Screening lanthanum-doped crystals by change in volume per atom

The search covers 9 lanthanum-doped crystals and seeks a change in volume per atom of 1.5 %, within 0.1 %, using PBEsol in VASP for one candidate after another.

The table below lists the distance to the site's neighbours for each candidate, taken from earlier calculations.

```
candidate  crystal structure                                                             defect  mean distance to neighbours (Å)
Ba2CaWO6                I4/m                                         La-doped, cell of 30 atoms                           2.8998
Ba2ZrTiO6              Fm-3m                                         La-doped, cell of 40 atoms                           2.7885
Mg3Zn5O8                  Pm                                         La-doped, cell of 32 atoms                           2.2601
Na2CaOF2              P4/mmm  La-doped, +1% biaxial strain in the (001) plane, cell of 24 atoms                           2.3550
Sc2AlGaO6                 R3                                         La-doped, cell of 40 atoms                           2.4049
YRu2Si2               I4/mmm                                         La-doped, cell of 25 atoms                           3.2288
YAlO3                   Imma                                         La-doped, cell of 40 atoms                           2.4180
Ba3Si4              P4_2/mnm                                         La-doped, cell of 28 atoms                           3.2085
SrAg2Si2              I4/mmm                                         La-doped, cell of 25 atoms                           3.3198
```

In earlier results for lanthanum-doped crystals, the change in volume per atom is mostly smaller when the distance to the site's neighbours is larger. The candidates are chosen with this in mind.

1. The search starts with La-doped YAlO3, whose change in volume per atom comes out at 1.0 %.
2. The result falls short of the target. The search moves to a smaller distance to the site's neighbours and takes La-doped Na2CaOF2 (2.3550 Å), which gives 1.8 %.
3. Too high. A candidate with a larger distance to the site's neighbours follows, namely La-doped Sc2AlGaO6 at 2.4049 Å, and yields 1.5 %.

This crystal is the one the search looks for, so the search stops here.